This search finds the biaxial strain in the (010) plane that gives AlGa3O6 (Cm) a minimum direct gap of 5.30 eV, within 0.01 eV. Each run is a GLLB-SC calculation in GPAW. The crystal structures were relaxed beforehand with PBEsol. Calculations are available only at -2.25, -1.5, -0.75 and 0 %.

The first run, at -0.75 %, gives 5.39 eV. The value lies above the target. With one point the direction is unknown, so a second run follows at -1.5 %, giving 5.46 eV. By a linear estimate the target lies at about +0.21 %. The run at 0 %, the nearest setting, gives 5.30 eV. This matches the target within the tolerance. The search ends here, after three runs.